# Finding a target lattice parameter c among crystals of space group I-42d that contain tellurium

The question was which of 11 crystals of space group I-42d that contain tellurium had a lattice parameter c of 10.5968 Å, within 0.0600 Å. We calculated the lattice parameter c one candidate at a time, with r2SCAN in the unnamed code.

The mean atomic mass did not need calculating. It was known for all candidates, as follows.

```json
[
  {"candidate": "MgZnTe2", "mean atomic mass (u)": 86},
  {"candidate": "NaAlTe2", "mean atomic mass (u)": 76},
  {"candidate": "ScCuTe2", "mean atomic mass (u)": 91},
  {"candidate": "Tl2GeTe", "mean atomic mass (u)": 152},
  {"candidate": "Cd2TeSe", "mean atomic mass (u)": 108},
  {"candidate": "In2GeTe", "mean atomic mass (u)": 107},
  {"candidate": "YCuTe2", "mean atomic mass (u)": 102},
  {"candidate": "Sc2SnTe", "mean atomic mass (u)": 84},
  {"candidate": "Zn2TeSe", "mean atomic mass (u)": 84},
  {"candidate": "Ga2GeTe", "mean atomic mass (u)": 85},
  {"candidate": "ZnBeTe2", "mean atomic mass (u)": 82}
]
```

The choice followed earlier results for crystals of space group I-42d that contain tellurium. In these, the lattice parameter c was mostly larger where the mean atomic mass was higher.

First came ZnBeTe2. Its lattice parameter c was 11.6887 Å.

That was too high. So a crystal with a lower mean atomic mass came next: NaAlTe2, with 76 u. It gave 10.6353 Å.

The crystal matched the target. We stopped here.